## Finding the biaxial strain in the (100) plane at which FeCo3 (P4/mmm) reaches a target Fermi velocity

Target: a Fermi velocity of 3.106 ×10⁵ m/s ± 0.005 ×10⁵ m/s for FeCo3 (P4/mmm). Runs with PW91 in FLEUR MaX-R8.1 vary the biaxial strain in the (100) plane until the target is met. Structure relaxation precedes these calculations and uses PBE. Runs are possible only at -1, 0, +1 and +2 %.

A run at 0 % opens the search with 3.095 ×10⁵ m/s. The value lies below the target, and a single point gives no direction. We therefore try -1 % and get 3.109 ×10⁵ m/s. That is within the tolerance. The search ends after two runs. Between the runs, an interpolation puts exactly 3.106 ×10⁵ m/s at about -0.79 %.